Finding the share of S replaced by Se that gives ZrHf3S8 (single layer) a prescribed lattice parameter a

Calculations with r2SCAN in VASP are used to determine the share of S replaced by Se at which the lattice parameter a of ZrHf3S8 (single layer) equals 3.653 Å, within 0.006 Å. It is assumed that runs are possible at 0, 12.5, 62.5, 75 and 100 % and at no other settings.

The search is begun at 100 %, where 3.780 Å is found. At the first setting, which lies at one end of those available, the value is too high. It follows that the next candidate is 62.5 %. This run gives 3.729 Å.

The last step went in the right direction but not far enough, so the setting is moved further, to 12.5 %. This gives 3.668 Å. A straight-line estimate from the last two runs gives approximately 0 %. The nearest possible setting, 0 %, is taken, and a value of 3.652 Å results. The result agrees with the target within the tolerance, so the search is stopped after four runs.

All runs described above are listed below in the order in which they were carried out.

| share replaced (%) | a (Å) |
|---|---|
| 100 | 3.780 |
| 62.5 | 3.729 |
| 12.5 | 3.668 |
| 0 | 3.652 |